Finding the biaxial strain in the (0001) plane that gives Al2GaAs2P (P3m1) a chosen minimum direct gap

The task: find the biaxial strain in the (0001) plane at which Al2GaAs2P (P3m1) has a minimum direct gap of 2.78 eV, within 0.02 eV. We calculate with PBE0@PBE in GPAW. The calculations start from crystal structures that PBEsol has already relaxed. We restrict the search to -1, 0, +1 and +2 %, since these are the only settings at which a run is possible.

We begin at 0 %, which gives 2.93 eV.
The result is above the target. To find the direction, we run at -1 % as well, and obtain 3.04 eV.
A straight line through the last two runs reaches the target at about +1.4 %. The nearest available setting is +1 %, which gives 2.79 eV.
The result matches 2.78 eV within the tolerance, which ends the search.